Question: at which biaxial strain in the (001) plane does the minimum direct gap of SrO2 (Cmcm) reach 2.758 eV, within 0.008 eV? We answer this with OFR2 calculations in VASP 6.6.1. Only the settings -1, 0, +1 and +2 % are available for runs.

The search begins at 0 %, with a result of 2.817 eV. We are above the target. With one point the direction is unclear, so the next run is at +1 %. It yields 2.763 eV. This matches 2.758 eV within the tolerance. No further runs are needed.